## Solution: choosing one of the films that contain gallium by its ionisation energy

I want to find, among 8 films that contain gallium, one with an ionisation energy of 5.216 eV within 0.030 eV. Each candidate is calculated separately with PBEsol+D3(BJ) in SIESTA. The structures used here had already been relaxed with PBE.

For each candidate I already know the band gap from earlier calculations:

| candidate | crystal structure | film | band gap (eV) |
|---|---|---|---|
| GaInAsP(11-20) | R3m | 12.4 Å | 1.03 |
| Al3GaAs3P(010) | Cm | 10.0 Å | 0.80 |
| Ga3Sb2As(010) | Imm2 | 12.9 Å | 0.37 |
| GaInO3(100) | C2/m | 6.5 Å | 1.71 |
| GaIn3N4(010) | Cm | 8.7 Å | 0.51 |
| GaIn2SbAs2(010) | Imm2 | 13.1 Å | 0.49 |
| GaInP2(11-20) | R3m | 8.1 Å | 1.36 |
| Al3Ga2Sb4As(11-20) | R3m | 4.3 Å | 1.43 |

I choose using a trend from earlier results for films that contain gallium: where the band gap is larger, the ionisation energy is mostly higher as well.

I begin with GaInAsP(11-20) and get an ionisation energy of 4.995 eV. Too low. I move to a larger band gap and choose GaInP2(11-20) (1.36 eV), which gives 5.206 eV. With 5.206 eV, GaInP2(11-20) is close enough to 5.216 eV. The search took two runs.